# Matching a target volume per atom among crystals of three elements

Among 11 crystals of three elements, one with a volume per atom of 31.334 Å³, within 0.600 Å³, was sought. Candidates were calculated one after another with rev-vdW-DF2, using VASP.

The candidates are listed below with their known mean atomic mass.

```
candidate,structure,mean atomic mass (u)
NbIN,P-6m2,78
Mo4SeS,P3m1,82
Re4Te7S,P3m1,139
GeSn6C5,P3m1,70
Hf2Se3S,Pm,104
TiIrBr6,C2/c,90
SiCO4,Cmmm,17
Bi2TeSe2,C2/m,141
WMo3Se8,Pm,92
Zn3CdO4,Cmm2,47
PtMoS4,C2/m,70
```

The choice of candidates followed earlier results for crystals of three elements, in which a higher mean atomic mass mostly came with a larger volume per atom.

1. The calculation for Re4Te7S, the starting candidate, gave 24.557 Å³.
2. The result was too low, so a crystal with a higher mean atomic mass was taken next: Bi2TeSe2, whose mean atomic mass is 141 u. It gave 30.987 Å³.

The crystal therefore met the requirement, and the search stopped here.